## Which biaxial strain in its plane brings TiPbI3Cl3 (single layer) to the target band gap?

We want the biaxial strain in its plane that brings the band gap of TiPbI3Cl3 (single layer) to 1.37 eV, allowing 0.01 eV either way. Calculations with PBEsol in VASP 6.6.1 settle this. Calculations are only available at the following settings: -1.6, -0.8, 0, +0.8 and +1.6 %.

To begin with, we calculate at 0 % and get 1.30 eV. The value is too low. With a single run we cannot yet tell the direction, so the next run is at +0.8 %, which gives 1.34 eV. The linear estimate from the last two runs is about +1.40 %. The nearest setting we can use is +1.6 %, and it gives 1.38 eV. This is close enough to the target of 1.37 eV, and the search ends after three runs.

All of the runs mentioned above are gathered in the following table, in the order they were made.

| strain (%) | band gap (eV) |
|---|---|
| 0 | 1.30 |
| 0.8 | 1.34 |
| 1.6 | 1.38 |